Calculations with PBEsol in GPAW are used to find the biaxial strain in the (0001) plane at which the density of ZnS (wurtzite) equals 4.17 g/cm³ to within 0.01 g/cm³. Within this work, runs are possible at -0.8, 0, +0.8 and +1.6 % and at no other settings.

First, -0.8 % is tried, giving 4.26 g/cm³. It is known that stretching a crystal usually lowers its density. With the present value too high, the next run therefore uses +0.8 %, which yields 4.17 g/cm³. With this value inside the tolerance, the search is complete after two runs.